The goal is a minimum direct gap of 7.4 eV, within 0.2 eV. The candidates are 10 crystals of space group I-4. We calculate them one after the other with mBJ, using VASP 6.6.1. Structure relaxation was a separate step. It used another method, r2SCAN.

The mean atomic mass of each candidate is already known. It is listed below.

| candidate | mean atomic mass (u) |
|---|---|
| BaZrHfSnO6 | 62.17 |
| YAlGa2N4 | 38.92 |
| HfGe2SnO8 | 47.54 |
| Na2BeSnS4 | 37.74 |
| GaAsS4 | 45.48 |
| SrCaTaGaO6 | 47.44 |
| ZnCu2GeS4 | 49.17 |
| CdCuAgSiS4 | 55.02 |
| LaYV2O8 | 38.14 |
| LiGeBO4 | 22.05 |

For crystals of space group I-4, earlier results show that a higher mean atomic mass mostly goes with a smaller minimum direct gap. We use this to pick the next candidate.

The search begins with CdCuAgSiS4, which gives 1.7 eV.

The value is below the target. So the next crystal should have a lower mean atomic mass. LiGeBO4 has 22.05 u, and it gives 7.3 eV.

The search ends here, after two runs. This is the crystal we looked for.